## Screening of crystals that contain cobalt for a target net spin moment per atom

Using VASP and PBE, the net spin moment per atom of 11 crystals that contain cobalt is calculated one candidate at a time until a value of 0.26 μB within 0.05 μB is found. The geometries used here were obtained from an earlier relaxation with LDA. The density of states near the Fermi level of each candidate is known from earlier calculations and is listed below.

```json
[
  {"candidate": "GaInCo4 (P-6m2)", "DOS within 0.2 eV of the Fermi level (states/eV per atom)": 1.7},
  {"candidate": "CoIrRu (P3m1)", "DOS within 0.2 eV of the Fermi level (states/eV per atom)": 1.2},
  {"candidate": "Mn2FeCo (Pmmm)", "DOS within 0.2 eV of the Fermi level (states/eV per atom)": 1.3},
  {"candidate": "CoNiPt2Si2 (R-3m)", "DOS within 0.2 eV of the Fermi level (states/eV per atom)": 0.7},
  {"candidate": "La2CoRuO6 (Fm-3m)", "DOS within 0.2 eV of the Fermi level (states/eV per atom)": 0.5},
  {"candidate": "Fe3CoNiPt (P3m1)", "DOS within 0.2 eV of the Fermi level (states/eV per atom)": 0.9},
  {"candidate": "Mn2CoPd (Pmmm)", "DOS within 0.2 eV of the Fermi level (states/eV per atom)": 1.5},
  {"candidate": "Mn2FeCoB4 (Pm)", "DOS within 0.2 eV of the Fermi level (states/eV per atom)": 0.5},
  {"candidate": "FeCo2Ni (P4/mmm)", "DOS within 0.2 eV of the Fermi level (states/eV per atom)": 0.9},
  {"candidate": "YV2CoH6 (Amm2)", "DOS within 0.2 eV of the Fermi level (states/eV per atom)": 0.4},
  {"candidate": "YFe2CoH6 (Amm2)", "DOS within 0.2 eV of the Fermi level (states/eV per atom)": 0.6}
]
```

Among crystals that contain cobalt, a higher density of states near the Fermi level has mostly gone with a larger net spin moment per atom in earlier results. The choice of candidate is guided by this.

A value of 1.54 μB is calculated for the first candidate, Mn2CoPd. As the last value lies above the target, CoNiPt2Si2, with a lower density of states near the Fermi level of 0.7 states/eV per atom, follows. It yields 0.30 μB. This is the crystal that was looked for. The search is concluded after two runs.